The task is to find a crystal among 11 crystals that contain bromine whose effective hole mass is 0.64 mₑ. A deviation of 0.04 mₑ is allowed. We calculate one candidate after another with PBEsol in Quantum ESPRESSO.

For each candidate, the band gap is already known from previous calculations. The table collects them.

| candidate | structure | band gap (eV) |
|---|---|---|
| Ba2BrClF2 | P4mm | 4.966 |
| KLi3Br4 | Pm-3m | 4.119 |
| Na3As2PBr2 | Fmm2 | 0.630 |
| Hg2IBr | I4mm | 1.443 |
| Cs4IBr3 | Im-3m | 4.135 |
| Cs2Ge2Br3Cl3 | Cm | 0.747 |
| Li6HS2Br | C2 | 3.046 |
| Cu2AgBr3 | I-4m2 | 0.302 |
| NaIBr2O2 | Cmcm | 2.004 |
| K3BrO | Pm-3m | 0.930 |
| Ca2SbBr | P-6m2 | 1.218 |

Among crystals that contain bromine, a larger band gap mostly goes with a larger effective hole mass. This is known from earlier results. It guides the choice of candidates.

1. The first calculation is for NaIBr2O2. It gives 1.90 mₑ.
2. We are above the target. Next is Cu2AgBr3, with a smaller band gap of 0.302 eV. Its result is 0.32 mₑ.
3. Draw a straight line through the last two points. It meets the target at a band gap of about 0.647 eV. We take Na3As2PBr2, with 0.630 eV, which gives 0.60 mₑ.

The tolerance is met. We have found the crystal we were looking for.